Task: among 13 crystals that contain platinum, find one whose longitudinal speed of sound is 5.01 km/s, within 0.05 km/s. Candidates are computed one after another. We use SevenNet-l3i5 in SevenNet.

Each candidate's volume per atom was calculated before. The values are listed here.

```
candidate   structure  volume per atom (Å³)
Mg2Pt          P6_222                 19.13
Ni5Pt            C2/m                 11.84
AlAgPtIr         P4mm                 15.49
Fe3Pt2         P4/mmm                 13.51
CoNiPt2Ge4         Pm                 15.08
MnNi9Pt2        P-3m1                 11.75
MnCo5Pt2       I4/mmm                 12.38
TiAlPtW          P4mm                 15.43
PtW              Pmma                 15.55
PdPt3Ge4           Pm                 16.88
MnFePt6        P4/mmm                 14.91
PtRhIr2        I4/mmm                 14.77
Fe2Co3Pt3        P4mm                 12.76
```

The choice rests on earlier results for crystals that contain platinum. There, a larger volume per atom mostly comes with a lower longitudinal speed of sound.

The first calculation is for TiAlPtW. It yields 4.79 km/s.

Too low. The next candidate needs a smaller volume per atom. We take PtRhIr2, at 14.77 Å³. The result is 4.73 km/s.

PtRhIr2 breaks the rule of thumb. Its result moved away from the target. The volume per atom does not settle the matter alone. We keep searching. As the result falls short of the target, the search moves to a smaller volume per atom. The next candidate, Fe3Pt2 (13.51 Å³), yields 3.03 km/s.

The value for Fe3Pt2 moved further from the target. The tendency with volume per atom does not hold here. The search proceeds. Since the value lies below the target, MnNi9Pt2 is chosen for its smaller volume per atom of 11.75 Å³. It yields 5.04 km/s.

The result meets 5.01 km/s. So this crystal is the answer.